### Which pressure gives Zr2TiO6 (Immm) the wanted lattice parameter c

To find the pressure at which Zr2TiO6 (Immm) has a lattice parameter c of 10.578 Å (within 0.004 Å), I ran PBE calculations in the unnamed code. Only 0, 1.5, 3 and 6 GPa are available as settings for the runs.

The first run is at 0 GPa and gives 10.599 Å. So far the value is too high. The next setting follows from the fact that pressure usually shortens the lattice parameters, which points to 1.5 GPa. Its result is 10.578 Å. That is within the tolerance, so the search stops here.